**Finding the strain along [001] under uniaxial stress for a target volume per atom in LaPdRuSn2 (I-4m2)**

Target: a volume per atom of 22.851 Å³ ± 0.003 Å³ for LaPdRuSn2 (I-4m2), by adjusting the strain along [001] under uniaxial stress. Calculations: PBE, VASP. Runs are restricted to -1.6, -0.8, 0, +0.8 and +1.6 %, and no other settings can be requested.

Starting at 0 %, the result is 22.867 Å³.

So far the result is too high. It is known that stretching a crystal usually gives it more volume, so -1.6 % is the next setting to try. It gives 22.845 Å³.

From a linear estimate the target lies at about -1.16 %. Running at the nearest setting, -0.8 %, yields 22.853 Å³.

This is within the tolerance, so the search ends.